Search for a given effective hole mass among crystals that contain magnesium

Which of 13 crystals that contain magnesium has an effective hole mass of 0.24 mₑ, within a tolerance of 0.02 mₑ? To answer this, the effective hole mass is computed for each candidate in turn with PBE in SIESTA. The table below lists the minimum direct gap of every candidate, taken from earlier calculations.

\begin{tabular}{lrr}
\hline
candidate & structure & minimum direct gap (eV) \\
\hline
MgZn2CdTe4 & Pm & 1.3 \\
MgCd2HgTe4 & Cm & 0.8 \\
Mg4CdS5 & R3m & 2.4 \\
Mg5ZnO6 & C2/m & 3.7 \\
Mg3HgTe4 & R3m & 0.9 \\
Mg2Hg2Te3Se & Fmm2 & 0.7 \\
MgZnSe2 & P-4m2 & 1.8 \\
MgZnPb6Se8 & P2/m & 0.4 \\
Mg2Hg2SeS3 & R3m & 0.8 \\
MgHgS2 & P-4m2 & 1.3 \\
MgCd3SeS3 & Pm & 1.3 \\
MgGeN2 & R-3m & 2.4 \\
Mg4ZnTe3S2 & R3m & 1.4 \\
\hline
\end{tabular}

Prior results for crystals that contain magnesium suggest that the effective hole mass is mostly larger where the minimum direct gap is larger, and the search makes use of this relation.

The initial candidate, Mg2Hg2Te3Se, gives a value of 0.19 mₑ.

The value lies below the target. The next candidate is therefore MgCd2HgTe4, with a larger minimum direct gap of 0.8 eV, and its calculation yields 0.18 mₑ.

The result for MgCd2HgTe4 moved away from the target, contrary to the rule of thumb, which shows that the minimum direct gap does not determine the outcome alone. The search continues nonetheless. As the result is too low, Mg3HgTe4 is chosen next, its minimum direct gap of 0.9 eV being larger. It produces 0.24 mₑ.

Accordingly, this is the crystal sought, and no further candidates need to be examined.